## Refractive index target across crystals of two elements

Search across 11 crystals of two elements. Target refractive index: 1.805 ± 0.050. Each candidate is run with PBEsol in VASP. Earlier calculations supply band gap for all candidates, listed below.

| candidate | structure | band gap (eV) |
|---|---|---|
| SnF2 | fluorite | 3.15 |
| SrO2 | I4/mmm | 2.76 |
| MgF2 | Pa-3 | 6.85 |
| MgO | rock salt | 4.65 |
| ScN | zinc blende | 2.35 |
| SiO2 | Imma | 5.49 |
| LiI | rock salt | 4.31 |
| AlF3 | R-3c | 7.78 |
| AlP | zinc blende | 1.45 |
| RbCl | rock salt | 4.89 |
| CsCl | rock salt | 4.88 |

Guide for the selection: in earlier results for crystals of two elements, band gaps and refractive indices mostly move in opposite directions.

CsCl is run first and gives 1.581. This lies below the target. A crystal with a smaller band gap is tried next: LiI, at 4.31 eV. The result is 2.085. The last two points, joined by a straight line, reach the target at band gap ≈ 4.63 eV. Next MgO (4.65 eV): 1.779. This crystal meets the target within tolerance. The search stops here.